We want to find the biaxial strain in the (001) plane at which YVAs2 (P4/mmm) has a volume per atom of 20.3 Å³, within 0.1 Å³. The runs are done with PBEsol, using VASP. It is worth stating the constraint explicitly: the only settings available for runs are -3, -1.5, 0, +1.5 and +3 %.

At +1.5 %, the starting point, the result is 20.8 Å³. The value so far is too high. Since stretching a crystal usually gives it more volume, the next setting should lie on the side this indicates, and so we take -1.5 %, which gives 19.7 Å³. From a linear estimate based on the last two runs, the target should lie near +0.1 %. The run at 0 %, as close as the settings allow, gives 20.3 Å³. This result is within the tolerance, so the search is finished.